I want to find which of 12 films with (001) faces that contain silicon has a density of states near the Fermi level of 0.463 states/eV per atom, within 0.010 states/eV per atom. I calculate the density of states near the Fermi level for one candidate at a time with r2SCAN in the unnamed plane-wave code. Listing the mean nearest-neighbour distance of each candidate, taken from calculations done before:

| candidate | crystal structure | film | mean nearest-neighbour distance (Å) |
|---|---|---|---|
| AlPd4Si3(001) | – | 12 Å, Al at the surface | 2.4243 |
| TiSi2(001) | Fddd | 17.0 Å | 2.5121 |
| NbWSi(001) | – | 10 Å, Si at the surface | 2.6109 |
| CoNi2IrSi2Ge2(001) | – | 9 Å, Ir at the surface | 2.3208 |
| ZrSi2(001) | Cmcm | 9.2 Å | 2.5271 |
| NiPdSi2(001) | P2_1/m | 17.8 Å | 2.3144 |
| Y4Ni3Si(001) | – | 11 Å, Si at the surface | 2.5993 |
| ScZr3Hf4Si8(001) | – | 12 Å, Sc at the surface | 2.5449 |
| Co2PtSi6(001) | Immm | 11.5 Å | 2.2894 |
| ZrHfSi2(001) | – | 12 Å, Zr at the surface | 2.5452 |
| NiSi(001) | – | 14 Å, Ni at the surface | 2.2610 |
| CoNiSi2(001) | P2_1 | 13.4 Å | 2.2937 |

I go by a trend among films with (001) faces that contain silicon: a larger mean nearest-neighbour distance usually comes with a higher density of states near the Fermi level.

For Y4Ni3Si(001), the first candidate, the result is 0.746 states/eV per atom.

That is too high, so next is a crystal with a smaller mean nearest-neighbour distance: CoNi2IrSi2Ge2(001), at 2.3208 Å. It gives 0.294 states/eV per atom.

A straight line through the last two results puts the target at a mean nearest-neighbour distance of about 2.4249 Å. Among those left, AlPd4Si3(001) comes nearest (2.4243 Å), and it gives 0.254 states/eV per atom.

AlPd4Si3(001) went the wrong way, contrary to the rule of thumb. Clearly the mean nearest-neighbour distance is not the only factor. To bring the value up I chose ZrHfSi2(001), whose mean nearest-neighbour distance of 2.5452 Å is larger. Its result is 0.538 states/eV per atom.

By a straight line through the last two points, the target lies at a mean nearest-neighbour distance of about 2.5133 Å. Of the candidates left, TiSi2(001) is closest with 2.5121 Å. It gives 0.467 states/eV per atom.

Good enough: this crystal meets the target, and it took five runs.